Among 10 crystals of four elements, we seek one with an effective electron mass of 0.561 mₑ (within 0.010 mₑ). Candidates are calculated singly, with PBE in VASP, until one meets this. The table below lists the band gap of each candidate, taken from earlier calculations.

```json
[
  {"candidate": "CsRbHfF6", "structure": "P3m1", "band gap (eV)": 7.12},
  {"candidate": "CsLi2AuS2", "structure": "C2/m", "band gap (eV)": 2.57},
  {"candidate": "Si2SnCO8", "structure": "P3", "band gap (eV)": 2.62},
  {"candidate": "Na2Bi2TeS3", "structure": "Cm", "band gap (eV)": 1.12},
  {"candidate": "SrLi2Ta2O7", "structure": "I4/mmm", "band gap (eV)": 2.19},
  {"candidate": "Mg2ZnCdO4", "structure": "P4mm", "band gap (eV)": 0.44},
  {"candidate": "Sc2AlInN4", "structure": "R3m", "band gap (eV)": 0.98},
  {"candidate": "Zn2HgPbTe4", "structure": "Cm", "band gap (eV)": 0.95},
  {"candidate": "Mg2SiSn2O8", "structure": "C2/m", "band gap (eV)": 2.24},
  {"candidate": "MgZnPb2Te4", "structure": "Cm", "band gap (eV)": 1.11}
]
```

Within crystals of four elements, earlier calculations suggest that a larger band gap usually comes with a larger effective electron mass. That tendency guides which candidate is tried next.

We start with MgZnPb2Te4. Its effective electron mass is 0.195 mₑ. As the result lies below the target, the next choice is Si2SnCO8, with a larger band gap of 2.62 eV. It gives 0.819 mₑ. The last two results, taken on a straight line, point to a band gap of about 2.00 eV. We therefore take SrLi2Ta2O7, whose band gap of 2.19 eV is nearest, and obtain 0.431 mₑ. From the last two results, a straight line suggests a band gap of about 2.33 eV. The remaining candidate closest to this is Mg2SiSn2O8 (2.24 eV), giving 0.321 mₑ. This goes against the rule of thumb: Mg2SiSn2O8 lies further from the target than before. Band gap is therefore not all that matters, and we carry on. Since the value falls short of the target, the next candidate should have a larger band gap. This is CsLi2AuS2, at 2.57 eV, which yields 0.558 mₑ. This crystal is therefore the one we were looking for, and no further candidates need checking.